At which biaxial strain in the (001) plane does the strain normal to the plane of Al3Ni (Pmmm) reach −1.091 %, within 0.200 %? Calculations with EAM in LAMMPS answer this. Runs can only be done at -1.6, -0.8, +0.8 and +1.6 %. Nothing in between is available.

A first run at −0.8 % gives a value of 1.312 %. So far the result is too high. It is known that a crystal that is stretched in a plane usually gets thinner across it. This points to +0.8 % as the next setting, and it gives −1.121 %. This lies within the tolerance, and the search ends. Linear interpolation between the runs places an exact −1.091 % near +0.780 %.